Finding a wanted band gap among crystals of space group P4/mmm that contain sulfur

This section searches 12 crystals of space group P4/mmm that contain sulfur for a crystal with a band gap of 2.76 eV, allowing a deviation of 0.10 eV. Calculations with HSE06@PBE in GPAW 26.7.0 are carried out for one candidate after another. Structural relaxation was done separately, with PBEsol, before the properties were calculated. The table lists each candidate together with its mean atomic mass, which is already known.

| candidate | mean atomic mass (u) |
|---|---|
| Pb2SeS | 131 |
| Sr2SeS | 72 |
| Li4SO | 13 |
| Sr2TeS | 84 |
| BaNa4S2Br2 | 50 |
| Ba2SO | 81 |
| MgCdS2 | 50 |
| Mg2SO | 24 |
| BaNa4S2I2 | 61 |
| Ba2SeS | 96 |
| HfPbSO2 | 90 |
| SrAlS2F | 40 |

Earlier results for crystals of space group P4/mmm that contain sulfur show that those with a higher mean atomic mass mostly have a smaller band gap. This guides the choice of candidates.

The calculation for BaNa4S2I2, the first candidate, gives 2.99 eV. The value exceeds the target. The next choice is Sr2SeS, which has a higher mean atomic mass of 72 u, and the calculation gives 3.24 eV. Here the rule of thumb fails: Sr2SeS moves the result away from the target. The mean atomic mass alone cannot predict the outcome, so the search proceeds. Because the last result is too high, the search moves to a crystal with a higher mean atomic mass, namely Ba2SO (81 u). The result is 2.94 eV. The last two results, joined by a straight line, indicate a mean atomic mass of about 86 u. The next candidate is therefore Sr2TeS, whose mean atomic mass of 84 u is closest, and the calculation gives 2.69 eV. This crystal meets the target of 2.76 eV within the tolerance, and the search ends after four runs.